We want the biaxial strain in the (010) plane at which Mg6SiGeSn (Imm2) has a mean nearest-neighbour distance of 2.7973 Å, give or take 0.0010 Å. To find it we run PET-OMat-S calculations with UPET 0.3.1. Keep in mind, though, that runs are possible at 0, +0.8, +1.6 and +2.4 % and nowhere in between.

First we try 0 %. That gives 2.7885 Å. What we have so far is too low. Physics helps here: stretching a crystal usually moves its atoms apart. Following that, the next setting is +0.8 %, and it gives 2.7979 Å. So we have hit the target of 2.7973 Å within the tolerance, and it took two runs in total.